Using the unnamed code and PBEsol, the formation energy of 8 crystals of space group P31m that contain tin is calculated candidate by candidate until one reaches 0.092 eV/atom within 0.010 eV/atom.

Here are the candidates together with their volume per atom, taken from earlier calculations.

| candidate | volume per atom (Å³) |
|---|---|
| SiSn5C6 | 14.824 |
| SiGe6Sn5 | 27.136 |
| Si3Ge6SnPb2 | 25.571 |
| Zn2CdSn3Se3S3 | 27.981 |
| Si9Ge2Sn | 21.429 |
| Si9GeSn2 | 22.320 |
| Si2SnC | 17.198 |
| Si2GeSn | 23.892 |

For crystals of space group P31m that contain tin, a larger volume per atom mostly goes with a lower formation energy, as earlier results show. We use this to choose.

A first calculation on Si2SnC returns 0.325 eV/atom. To bring the value down, Si9GeSn2 is calculated (volume per atom 22.320 Å³, larger): 0.098 eV/atom. With this crystal the search ends after two runs.